The question is which of 13 crystals that contain calcium reaches a mean nearest-neighbour distance of 2.1840 Å, with a tolerance of 0.0500 Å. PBE calculations in CP2K test one candidate at a time. Known for all candidates is the mean atomic mass, listed here:

<table>
<tr><th>candidate</th><th>structure</th><th>mean atomic mass (u)</th></tr>
<tr><td>CaTiO3</td><td>R3m</td><td>27</td></tr>
<tr><td>CaZrAl2O6</td><td>P4/mmm</td><td>28</td></tr>
<tr><td>CaZrSnPbO6</td><td>F-43m</td><td>55</td></tr>
<tr><td>Ca3Zr2HfO9</td><td>Cmmm</td><td>42</td></tr>
<tr><td>Ca2ZrTiO6</td><td>P4/mmm</td><td>32</td></tr>
<tr><td>Ca3Hf3Al2C2</td><td>P-4m2</td><td>73</td></tr>
<tr><td>Ca3AsN</td><td>Pnma</td><td>42</td></tr>
<tr><td>CaMgF4</td><td>Pmmn</td><td>23</td></tr>
<tr><td>Ca2FeH6</td><td>Fm-3m</td><td>16</td></tr>
<tr><td>Ca2SbI</td><td>P3m1</td><td>82</td></tr>
<tr><td>SrCaTi2O6</td><td>I-42m</td><td>32</td></tr>
<tr><td>Ca4InBi</td><td>P4mm</td><td>81</td></tr>
<tr><td>Ca2RuH6</td><td>Fm-3m</td><td>21</td></tr>
</table>

Within crystals that contain calcium, mean atomic mass and mean nearest-neighbour distance mostly rise together in earlier results, with a higher mean atomic mass giving a larger mean nearest-neighbour distance. This guides which candidate comes next.

First up is CaZrSnPbO6, with a result of 2.2356 Å.

That lies above the target. Choosing a lower mean atomic mass leads to Ca3Zr2HfO9, at 42 u, which gives 2.1561 Å.

This crystal meets the target within the tolerance, which ends the search.